Runs with PET-OMat-S in UPET search for the biaxial strain in the (010) plane that brings the density of FeCoNi2 (Cmmm) to 8.769 g/cm³, within 0.009 g/cm³. Runs are possible only at -0.5, 0, +0.5 and +1 %.

Run one: 0 %, giving 8.744 g/cm³. The value so far is too low. Since stretching a crystal usually lowers its density, the next setting is -0.5 %. It gives 8.789 g/cm³. With -0.5 % and 0 % adjacent and the target of 8.769 g/cm³ between their results, the search can go no further. Each misses the tolerance. The closer one is -0.5 %, giving 8.789 g/cm³. A line through both results meets the target at about -0.28 %.